# Memo: pressure needed to reach a target mean nearest-neighbour distance for BeCdSi2P4 (I-4)

This memo reports a search for the pressure at which BeCdSi2P4 (I-4) has a mean nearest-neighbour distance of 2.158 Å, to within 0.006 Å. All runs use PBEsol in GPAW. Only the following settings can be checked: 0, 4, 8, 12 and 16 GPa.

A first calculation at 0 GPa returns 2.255 Å. Current result: too high. It is known that pressure usually brings the atoms closer together. That points to 4 GPa, which gives 2.219 Å. A straight line through the last two runs reaches the target at about 10.8 GPa. The nearest available setting is 12 GPa, which gives 2.162 Å. This lies within tolerance of the target of 2.158 Å, and the search ends after three runs.

Each run discussed so far appears in the following table, listed in the order it was made.

```json
[
  {"pressure (GPa)": 0, "mean nearest-neighbour distance (Å)": 2.255},
  {"pressure (GPa)": 4, "mean nearest-neighbour distance (Å)": 2.219},
  {"pressure (GPa)": 12, "mean nearest-neighbour distance (Å)": 2.162}
]
```